Among 15 crystals of three elements, which has a minimum direct gap of 0.733 eV, within 0.100 eV? We calculate the minimum direct gap for one candidate after another with r2SCAN+D4 in VASP. The geometries used here come from an earlier relaxation with PBE+D3(BJ). Known values of the mean atomic mass for the candidates are as follows.

| candidate | mean atomic mass (u) |
|---|---|
| Ga4TeSe3 (P3m1) | 80.43 |
| Bi3SbTe6 (Cm) | 151.43 |
| Hg3SeS2 (C2) | 124.14 |
| InBiSe3 (R3m) | 112.14 |
| AlBiS3 (P3m1) | 66.43 |
| CaHBr (P4/nmm) | 40.33 |
| AlB3N4 (Pmm2) | 14.43 |
| GaInTe2 (R3m) | 109.94 |
| BiTeI (P2_1/c) | 154.49 |
| Sb8Te3Se9 (Pm) | 103.38 |
| BiSbSe3 (Pnma) | 113.53 |
| BiSCl (Pnma) | 92.16 |
| Ga3InTe4 (P3m1) | 104.30 |
| Br2Cl3F3 (Cm) | 40.39 |
| BiSbTe3 (R3m) | 142.71 |

Earlier results for crystals of three elements show that those with a higher mean atomic mass mostly have a smaller minimum direct gap. This guides the choice of the next candidate.

The first candidate is GaInTe2. Its minimum direct gap comes out as 0.460 eV. The result falls short of the target. We therefore choose Sb8Te3Se9, whose mean atomic mass is lower (103.38 u), and obtain 0.727 eV. This is the required crystal. The search took two runs.